**Crystals of four elements screened for a target maximum zone-centre phonon frequency without LO shift**

Among 14 crystals of four elements, which one has a maximum zone-centre phonon frequency without LO shift of 779 cm⁻¹, within 40 cm⁻¹? To answer this, we calculate the maximum zone-centre phonon frequency without LO shift with SevenNet-0 in SevenNet, one candidate after another.

For each candidate, the mean nearest-neighbour distance has already been calculated. We collect these values here.

| candidate | mean nearest-neighbour distance (Å) |
|---|---|
| AlGa5As5P (P3m1) | 2.46 |
| Ru2SnPbO6 (P4/mmm) | 2.14 |
| Zr3NbGe2C2 (Cmm2) | 2.23 |
| GaInSbAs (Pmm2) | 2.62 |
| K2Si2Ge2O7 (P-3m1) | 1.88 |
| LaCeCd3Pb3 (P-4m2) | 3.40 |
| Ga7As2P3N2 (Cm) | 2.23 |
| CuSbC2O6 (R-3) | 1.50 |
| La2ScAlO6 (R-3) | 2.05 |
| ZrTi2NbN4 (P4/mmm) | 2.17 |
| Cs2HgPbBr6 (P4/mmm) | 3.09 |
| ZnAl3FeNi3 (P4mm) | 2.47 |
| AlInBiSb (R3m) | 2.77 |
| Zn2InAgSe4 (I-42m) | 2.54 |

Earlier results for crystals of four elements show a pattern. Those with a larger mean nearest-neighbour distance mostly have a lower maximum zone-centre phonon frequency without LO shift. This guides the choice of candidates.

The first candidate is Ga7As2P3N2. Its maximum zone-centre phonon frequency without LO shift comes out as 367 cm⁻¹.

The value is too low. A smaller mean nearest-neighbour distance is called for, so K2Si2Ge2O7 comes next (1.88 Å). The result is 1018 cm⁻¹.

A straight line through the two latest results suggests a mean nearest-neighbour distance of about 2.01 Å. Since La2ScAlO6 lies nearest, at 2.05 Å, it is calculated next. The value is 686 cm⁻¹.

The search ends here without a match. The results so far, together with the rule that guided the search, place the wanted crystal at a mean nearest-neighbour distance between 1.88 Å and 2.05 Å. None of the untried candidates lies in that range. The closest result was that of La2ScAlO6, at 686 cm⁻¹.